# Dependence of the mean nearest-neighbour distance of CuBiS2 (Pnma) on the share of Bi replaced by Sb

At what share of Bi replaced by Sb does the mean nearest-neighbour distance of CuBiS2 (Pnma) come to 2.349 Å, within 0.002 Å? To find out, calculations were run with r2SCAN in the unnamed plane-wave code. Calculations are available only at the settings 0, 25, 50, 75 and 100 %.

The search begins at 0 %, where the result is 2.367 Å.

First run: extreme setting, value too high. Only the settings on one side remain, so 50 % comes next. Result: 2.348 Å.

This is close enough to the target of 2.349 Å, and the search stops.

Interpolation between the runs suggests that 2.349 Å is reached precisely at about 47.4 %.